The task: find the share of Na replaced by Li that gives NaRhO2 (R-3m) a lattice parameter a of 3.1027 Å, within 0.0040 Å. We calculate with PBEsol in VASP. The runs exist for 0, 33.3, 66.7 and 100 %, and for no other settings.

The search starts at 66.7 %, with a result of 3.0785 Å.

Too low. To find the direction we need a second point. At 33.3 % the result is 3.1022 Å.

We are within the tolerance now, and the search stops after two runs.